# Picking one of the films that contain antimony by its ionisation energy

Out of 11 films that contain antimony, I wanted one whose ionisation energy came to 5.818 eV within 0.030 eV. I ran PBE0@PBE calculations in GPAW 26.7.0, one candidate after another. The structures were not relaxed in these runs, as that had already been done with PBEsol. For each candidate, the band gap from earlier calculations is shown in the table.

```
candidate,crystal structure,film,band gap (eV)
Ga5SbAs4(100),Imm2,4.1 Å,2.71
AlGaInSb2P(110),C222_1,5.7 Å,1.83
Ga3SbAs2(100),Imm2,4.1 Å,2.71
AlSb(10-10),wurtzite,15.0 Å,2.19
K2Sn2SbAs(10-10),–,"7 Å, Sb at the surface",1.40
Al2SbAs(11-20),P3m1,6.3 Å,1.77
Ga3SbAsP(010),Cm,8.1 Å,2.22
Na3SbSe4(001),I-43m,18.5 Å,2.68
In2SbAs(110),–,"9 Å, Sb at the surface",1.86
AlIn2Sb3(11-20),P3m1,4.5 Å,2.41
BiSbTe2S(010),Pm,14.7 Å,1.51
```

I relied on a trend seen in earlier results for films that contain antimony: a larger band gap mostly came with a higher ionisation energy.

1. The first candidate was BiSbTe2S(010), and its ionisation energy came out as 5.446 eV.
2. Too low, so I moved to a larger band gap and tried Al2SbAs(11-20), whose band gap is 1.77 eV. The result was 5.791 eV.

That was within the tolerance of the target, so this crystal was the one I was looking for.